The task is to find, among 11 crystals that contain indium, a crystal with a Fermi velocity of 3.621 ×10⁵ m/s, within 0.200 ×10⁵ m/s. Candidates are calculated one at a time with PBE in VASP.

The mean nearest-neighbour distance of each candidate is known from earlier calculations and is listed below.

```
candidate     structure  mean nearest-neighbour distance (Å)
In3Ag             P-6m2                                 3.09
GaInSb2            C2/m                                 2.95
AlInHg     half-Heusler                                 2.91
InAuSeS             R3m                                 2.75
InCuAgPd           P3m1                                 2.74
InBi          CsCl type                                 3.38
ZrInNiAu           P4mm                                 2.82
In2NiSn            P3m1                                 2.82
GaInBiP            P3m1                                 2.63
NaIn          CsCl type                                 3.29
InAg3             P-6m2                                 2.94
```

As a guide, earlier data on crystals that contain indium show that the Fermi velocity is mostly higher for those whose mean nearest-neighbour distance is larger.

The calculation for InCuAgPd, chosen first, gives a Fermi velocity of 8.336 ×10⁵ m/s.

With the result too high, the search turns to a smaller mean nearest-neighbour distance. GaInBiP, with 2.63 Å, gives 3.708 ×10⁵ m/s.

The result agrees with the target of 3.621 ×10⁵ m/s within the tolerance. The search ends with this crystal.